**Biaxial strain in the (0001) plane needed to reach a target volume per atom in Ga2Ge2Te5 (P-3m1)**

For Ga2Ge2Te5 (P-3m1), the question is which biaxial strain in the (0001) plane gives a volume per atom of 27.191 Å³, within 0.020 Å³. Calculations with rev-vdW-DF2, run in VASP, are used to answer it. For this question, results exist at -1, -0.5, 0, +0.5 and +1 % only.

Run one is made at 0 %. It gives 27.147 Å³. Because stretching a crystal usually gives it more volume, a result that is too low tells us which side to search on. The next run uses +1 % and gives 27.363 Å³. The target lies between the results at 0 % and +1 %, so the next run is at +0.5 %, between the two. It gives 27.261 Å³. For this case no setting is good enough. The target of 27.191 Å³ lies between the results for 0 % and +0.5 %, neighbours in the list of settings, and both miss it by more than the tolerance. 0 % comes closest, at 27.147 Å³, and a straight line through the two results meets the target at about +0.19 %.